The aim is to find the biaxial strain in the (001) plane at which Cs2TaNbO6 (Pmm2) has a minimum direct gap of 4.087 eV, to within 0.020 eV. The runs use HSE06@PBE in GPAW. The geometries were taken from an earlier relaxation with r2SCAN. We can only run the calculations at -3.6, -2.4, -1.2 and 0 %.

At 0 %, the first result is 4.283 eV.
The value from the first run, made at the extreme setting, is too high. With only one direction left, we take -2.4 % next. The result is 4.124 eV.
We keep going in the same direction, to -3.6 %, since the last step did not go far enough. The result is 4.047 eV.
The search stops here. The results for -3.6 % and -2.4 %, adjacent settings, enclose the target of 4.087 eV, but neither is close enough. We record -2.4 %, with 4.124 eV, as the closest, and estimate by linear interpolation that the target would be reached at about -3.0 %.